# Tuning the density of Hf2TiNbN4 (Cmmm) by biaxial strain in the (001) plane

At which biaxial strain in the (001) plane does the density of Hf2TiNbN4 (Cmmm) reach 10.78 g/cm³, within 0.01 g/cm³? I answer this question with calculations using PBEsol in VASP 6.6.1. The available data are limited to the settings -0.5, 0, +0.5 and +1 %.

I started the search at +0.5 %, where the value comes out as 10.71 g/cm³. The search has so far produced a value that is too low. As stretching a crystal usually lowers its density, the setting to try next is 0 %. Its result is 10.78 g/cm³. This lies within the tolerance of the target, so I end the search here, after two runs.